Objective: the share of Te replaced by Se at which BiSbTe3 (single layer) has a lattice parameter a of 4.319 Å, to within 0.010 Å. Method: PET-OMAD-S as implemented in UPET 0.3.1. Calculations are available only at the following settings: 0, 16.7, 66.7, 83.3 and 100 %.

An initial run at 16.7 % gives 4.280 Å.

The value falls short of the target, and the direction of change is not yet known. A run at 0 % gives 4.313 Å.

This meets the target of 4.319 Å within tolerance, and the search stops.